In this example we search 10 crystals of space group Cmcm for one with a band gap of 3.64 eV, within 0.30 eV. Each candidate's band gap is calculated in turn with HSE06@PBE in GPAW 26.7.0. Before these calculations, the crystal structures were relaxed with a different method, PBE.

The table below lists the mean atomic mass of each candidate, which is already known.

```
candidate  mean atomic mass (u)
Li4GeO4                   18.27
Na2AuP                    68.48
LiClO4                    17.73
NaBF4                     18.30
K2PdAs2                   66.89
RbAuSe                   120.47
SrHgTeO                  107.95
Y3TaO7                    50.88
CsAuSe                   136.28
KAuO2                     67.02
```

In earlier results for crystals of space group Cmcm, the mean atomic mass and the band gap mostly move in opposite directions, with a higher mean atomic mass going with a smaller band gap. This tells us which candidate to pick.

The search starts with Li4GeO4, for which we obtain 5.89 eV.

The result is above the target, so the next candidate should have a higher mean atomic mass. We choose Y3TaO7, with 50.88 u, and get 5.42 eV.

That is too high, so we pick a crystal with a higher mean atomic mass: Na2AuP, whose mean atomic mass is 68.48 u. It gives 0.81 eV.

A linear estimate from the last two results suggests a mean atomic mass of about 57.68 u. Among those left, K2PdAs2 is nearest at 66.89 u. Its result is 1.55 eV.

Let us take stock after four runs. The results and the rule we followed both point to mean atomic mass between 50.88 u and 66.89 u for the crystal we are looking for. Unfortunately, no untried candidate lies in that window, and so we stop. For the record, Y3TaO7 came closest, with 5.42 eV.